The question is at which pressure the volume per atom of InGeBi3Te7 (P3m1) reaches 33.2 Å³, within 0.1 Å³. Calculations with rVV10 in the unnamed plane-wave code answer it. Runs could be performed at 0, 1, 2 and 3 GPa and at no other settings.

At 3 GPa, the first run yields 31.8 Å³. The result is too low, and because pressure lowers the volume per atom, the search moves to 2 GPa, where the value is 32.4 Å³.

A linear estimate from the last two runs puts the target near 0.7 GPa. The closest setting available is 1 GPa, which gives 33.2 Å³. With this value inside the tolerance, no further runs are needed.